## Identifying which of the films that contain tellurium meets a set electron affinity

Among 12 films that contain tellurium, a crystal with an electron affinity of 4.51 eV, within 0.04 eV, was sought. Candidates were calculated one after another using LDA in GPAW. The geometries had been relaxed with a different method, r2SCAN, prior to these calculations.

The following values of band gap, one per candidate, came from earlier calculations.

```
candidate          crystal structure    film  band gap (eV)
GeSn2Te2Se(11-20)               P3m1   8.5 Å            0.8
Pb2TeSe(001)                    C2/m  14.5 Å            0.6
Cd2HgTe2Se(11-20)               P3m1   9.0 Å            1.0
Ga2Te5(100)                     I4/m  11.8 Å            0.9
Ag4TeSe(010)                      Pc   8.7 Å            0.5
Pb3TeSe2(001)                   Immm  19.8 Å            0.2
InTlTe2(101)                  I4/mcm  10.9 Å            0.8
PbTe(110)                  rock salt  13.7 Å            0.7
MgCd2Te2Se(11-20)               P3m1   4.5 Å            2.2
MgPbTeSe(11-20)                  R3m   8.5 Å            1.5
BaTeO3(001)                   P2_1/m   6.8 Å            3.7
Pb4Te2SeS(010)                  C2/m   4.4 Å            1.4
```

Among films that contain tellurium, a larger band gap had mostly gone with a smaller electron affinity in earlier results, and the choice was guided by this. The first calculation, for Pb4Te2SeS(010), gave 3.49 eV. Since the last result fell short of the target, Pb3TeSe2(001) was tried next, as its band gap of 0.2 eV was smaller. It gave 4.52 eV. The search ended with Pb3TeSe2(001), which gave 4.52 eV and met the target of 4.51 eV.